### Finding the biaxial strain in the (100) plane at which Zr2Ti2Si3Ge (Pm) reaches a set mean nearest-neighbour distance

This search varies the biaxial strain in the (100) plane for Zr2Ti2Si3Ge (Pm). The target mean nearest-neighbour distance is 2.544 Å, within 0.002 Å. Each run is a calculation with LDA in CP2K. Only the settings -1.2, 0, +1.2 and +2.4 % can be computed.

First run at 0 %. Result: 2.516 Å.
The value is too low. We know that stretching a crystal usually moves its atoms apart. So we move to +2.4 %. The result is 2.545 Å.
This is close enough. The search stops.
An interpolation between runs gives about +2.32 % for exactly 2.544 Å.